We want to find the thickness of a film with (100) faces at which the work function of Ni5Pd (C2/m) reaches 4.724 eV, within 0.009 eV. To answer this, we run PBEsol calculations in VASP. The settings open to us are limited to 3.8, 7.5, 11.3 and 15.1 Å, so only these can be considered.

A first run at 11.3 Å gives a value of 4.683 eV. The value is below the target. With only one run we cannot yet tell the direction, so we try 15.1 Å next, which gives 4.726 eV. With this, the target of 4.724 eV is met within the tolerance, and we stop.